Question: which share of Ni replaced by Pd gives Ni4Ir4Si5Ge3 (Pm) a formation energy of -0.5240 eV/atom, to within 0.0040 eV/atom? Runs with the unnamed plane-wave code at the r2SCAN level settle it. Runs are available only at 0, 25, 50, 75 and 100 %.

The first run, at 25 %, gives -0.5091 eV/atom. That is too high, and one run does not show which way to go, so a second run follows at 75 %. It gives -0.5414 eV/atom.

A linear estimate from the last two runs puts the target at about 48 %, so we run the closest setting, 50 %, and get -0.5223 eV/atom. This lies close enough to the target of -0.5240 eV/atom, and the search is complete after three runs.